For SrO2 (Cmcm), we look for the biaxial strain in the (001) plane that brings the maximum zone-centre phonon frequency without LO shift to 870.64 cm⁻¹, within 1.00 cm⁻¹. Each run uses r2SCAN in the unnamed plane-wave code. We can only run calculations at -1, 0, +1 and +2 %, so those are the settings we have to work with.

Our first try is at 0 %, and it comes out at 887.91 cm⁻¹.

That is too high, and one run doesn't tell us which way to go, so we try +2 % next, which gives 870.14 cm⁻¹.

This one lands close enough to 870.64 cm⁻¹, inside the tolerance, and the search ends.

An interpolation between the runs gives about +1.94 % for exactly 870.64 cm⁻¹.